Tuning the lattice parameter a of PtMo3 (Pm-3n) by pressure

For PtMo3 (Pm-3n), we seek the pressure giving a lattice parameter a of 4.86 Å, with a tolerance of 0.01 Å, from PBEsol calculations carried out in GPAW. Calculations are available only at 0, 5, 10 and 20 GPa.

We begin at 5 GPa, which gives 4.93 Å. It is known that pressure usually shortens the lattice parameters. As the result was too high, the search moved to 20 GPa and obtained 4.86 Å. The result meets the target of 4.86 Å within the tolerance, ending the search after two runs.